We search 14 crystals of space group P3m1 for a density of 2.640 g/cm³, within 0.300 g/cm³, using r2SCAN+SOC calculations in the unnamed code, one candidate after another.

The following table gives the mean atomic mass, which is known in advance for all candidates:

\begin{tabular}{lr}
\hline
candidate & mean atomic mass (u) \\
\hline
Ca3SiSe & 45.5 \\
PdTeSe & 104.3 \\
Nb2W2CN3 & 75.9 \\
NiTeSe & 88.4 \\
TiNb2WC4 & 58.2 \\
Ge2Pb3C & 129.8 \\
Zn4SeS3 & 54.6 \\
ScAl2BN4 & 20.7 \\
Si2SnC5 & 29.4 \\
InAgAu2Sb & 147.7 \\
WSi2C3 & 46.0 \\
Ge2Sn3C & 85.6 \\
PtTeSe & 133.9 \\
WSiN2 & 60.0 \\
\hline
\end{tabular}

In earlier results for crystals of space group P3m1, crystals with a higher mean atomic mass mostly show a higher density. That is the rule used here to select candidates.

1. Starting with Ge2Sn3C, the result is 5.830 g/cm³.
2. With the value above the target, Ca3SiSe is chosen for its lower mean atomic mass of 45.5 u. It yields 2.631 g/cm³.

That is within the tolerance, so this crystal is the answer, found after two runs.